I look for the biaxial strain in the (0001) plane that gives Ga2O3 (R-3c) a mean nearest-neighbour distance of 1.962 Å, within 0.003 Å. Method: PBEsol, run in Quantum ESPRESSO. I have no settings other than -3, -1.5, 0, +1.5 and +3 % to work with.

The first run, at 0 %, gives 1.932 Å. So far the result is too low. I know that stretching a crystal usually moves its atoms apart. That points to +3 %, and there I got 1.964 Å. This result is within the tolerance, so no further runs are needed. An interpolation between runs puts 1.962 Å at about +2.81 %.